Finding the pressure that gives Nb3VN4 (R-3m) the wanted lattice parameter c

Question for this entry: at which pressure does the lattice parameter c of Nb3VN4 (R-3m) come to 29.824 Å (within 0.020 Å)? I answer it with PBEsol runs in VASP. I can only run the calculations at 0, 5, 10 and 15 GPa.

The first run, at 10 GPa, gives 29.553 Å. So far the result is too low. I know that pressure usually shortens the lattice parameters, so the next setting to try was 0 GPa. It gave 29.829 Å.

Close enough to 29.824 Å. Search done. Interpolated between the runs, the setting for exactly 29.824 Å is about 0.18 GPa.